# Which of the crystals that contain aluminium has the wanted formation energy

Here is a search problem. Which of these 10 crystals that contain aluminium has a formation energy of −0.767 eV/atom to within 0.100 eV/atom? We answer it with VASP 6.6.1 at the PBEsol level, one candidate after another. The candidates and their known mean atomic mass are as follows.

```
candidate,structure,mean atomic mass (u)
AlGa2N3,Cc,34.7
AlGa3F12,Im-3m,29.0
ScAl2Ga3N6,P-4m2,32.7
Ba2NbAlO6,Fm-3m,49.1
Lu3AlC,Pm-3m,112.8
TiAlCoIr,Pmmm,81.5
BaAl2SnO6,R32,40.6
Al2GaInSeS5,Pm,47.8
Hf4AlGa,P4/mcc,135.1
TaAlO4,Pbcn,45.3
```

To choose the next candidate, we use a trend from earlier results for crystals that contain aluminium: where the mean atomic mass is higher, the formation energy is mostly higher too. As a first try we take AlGa2N3. The calculated formation energy is −0.913 eV/atom. This is too low, so a crystal with a higher mean atomic mass is chosen next: BaAl2SnO6, with a mean atomic mass of 40.6 u. It gives −2.471 eV/atom. The value for BaAl2SnO6 went the wrong way. This shows that the mean atomic mass is only a rough guide. Since the result is too low, TiAlCoIr comes next. Its mean atomic mass of 81.5 u is higher. The calculation gives −0.724 eV/atom. That matches the target of −0.767 eV/atom, so the search ends with this crystal.